Finding the biaxial strain in the (001) plane that gives Al2Ga2SbN3 (Pm) a chosen volume per atom

The task is to find the biaxial strain in the (001) plane at which Al2Ga2SbN3 (Pm) has a volume per atom of 14.546 Å³, within 0.020 Å³. The calculations use r2SCAN in VASP. The available settings are limited to -2.25, -1.5, -0.75 and 0 %.

A first calculation at -2.25 % yields 14.417 Å³. So far the value is too low. It is known that stretching a crystal usually gives it more volume. This points to -1.5 % as the next setting. The result is 14.557 Å³. This meets the target of 14.546 Å³. The search took two runs.